The target is a volume per atom of 11.626 Å³ for Mn3Co4WP4 (Pm), with an accepted deviation of 0.007 Å³. The required biaxial strain in the (100) plane is found from a series of SevenNet-0 calculations in SevenNet. The available settings are limited to 0, +0.75, +1.5 and +2.25 %, and no runs are possible at other values.

The initial setting is 0 %, for which the calculation gives 11.530 Å³. The next setting is +1.5 %, since the value so far is too low and stretching a crystal usually gives it more volume. The run with +1.5 % returns 11.628 Å³. The target is met at +1.5 %, where the value is 11.628 Å³. The search required two runs.